Among 11 crystals that contain hafnium, a mean nearest-neighbour distance of 2.42 Å, within 0.03 Å, is sought. Each candidate is calculated in turn with MACE-MPA-0 in MACE.

The mean atomic mass of each candidate is already known:

```json
[
  {"candidate": "ZrHfCoP (P-1)", "mean atomic mass (u)": 89.91},
  {"candidate": "ZrHfPb2O6 (Imm2)", "mean atomic mass (u)": 78.01},
  {"candidate": "HfGeO4 (P-42_1m)", "mean atomic mass (u)": 52.52},
  {"candidate": "HfPtSi (half-Heusler)", "mean atomic mass (u)": 133.89},
  {"candidate": "Sr3HfMoO7 (I4mm)", "mean atomic mass (u)": 54.11},
  {"candidate": "Hf2Zn (I4/mmm)", "mean atomic mass (u)": 140.79},
  {"candidate": "ZrHf2NbO8 (P-4m2)", "mean atomic mass (u)": 55.76},
  {"candidate": "HfTiV2N4 (P2/m)", "mean atomic mass (u)": 48.03},
  {"candidate": "HfSi3O8 (C222)", "mean atomic mass (u)": 32.56},
  {"candidate": "HfAg2WS6 (R3)", "mean atomic mass (u)": 77.04},
  {"candidate": "HfSnO4 (P4/mmm)", "mean atomic mass (u)": 60.20}
]
```

Earlier results for crystals that contain hafnium show that a higher mean atomic mass mostly goes with a larger mean nearest-neighbour distance. This guides the choice of candidates.

First candidate: HfPtSi. Its mean nearest-neighbour distance comes out as 2.64 Å. The value lies above the target, so ZrHfCoP is chosen for its lower mean atomic mass, 89.91 u. It yields 2.48 Å. The last two results, joined by a straight line, suggest a mean atomic mass of about 73.42 u. The nearest candidate still available is HfAg2WS6 at 77.04 u. It gives 2.44 Å. This meets the target within the tolerance, so the search ends here with this crystal.